**Control of minimum direct gap in V2O5 (Pmmn) by biaxial strain in the (001) plane**

The task is to find the biaxial strain in the (001) plane at which V2O5 (Pmmn) has a minimum direct gap of 2.05 eV, to within 0.01 eV. Calculations with PBEsol, run in VASP, are used for this. For this question, the available settings are -3.6, -2.4, -1.2 and 0 % only.

The search starts at -3.6 %. The result there is 2.22 eV. An extreme setting was used first, and the value it produced is above the target. Because no setting lies further out, the search proceeds inward to -2.4 %, which gives 2.14 eV. A straight line through the last two runs reaches the target at about -1.0 %. The nearest available setting is -1.2 %, which gives 2.05 eV. Since this value is within the tolerance, no further run is needed. In total, the search took three runs.